The search looks among 12 crystals of space group Imm2 for one with a formation energy of −1.35 eV/atom, within 0.06 eV/atom. Candidates are calculated one by one with r2SCAN in GPAW. The mean atomic mass is already known for each candidate:

```
candidate   mean atomic mass (u)
Ta4Si7Ge                    82.8
GaInTeS2                    75.3
Zn2SiH2O5                   24.1
NaLaTi2O6                   35.4
Cd2SiH2O5                   33.5
Hg2SiH2O5                   51.1
CdHg2Se2S                  117.3
Ti3Nb2C2N3                  39.5
YAl3InN5                    35.5
AlW2Mo                     122.7
Ga3As2P                     65.0
Pd3PtSiGe3                  95.0
```

The choice among crystals of space group Imm2 is guided by earlier results. Within crystals of space group Imm2, a higher mean atomic mass mostly comes with a higher formation energy. First, Pd3PtSiGe3 is calculated: −0.39 eV/atom. Since the value is above the target, Ga3As2P is chosen for its lower mean atomic mass of 65.0 u. Its result is −0.47 eV/atom. The target lies below this value, so Cd2SiH2O5, at a lower mean atomic mass of 33.5 u, is calculated next: −1.67 eV/atom. A straight line through the last two points suggests a mean atomic mass of about 41.9 u, so Ti3Nb2C2N3, with 39.5 u, is next. It gives −1.34 eV/atom. This crystal meets the target of −1.35 eV/atom, so the search stops here.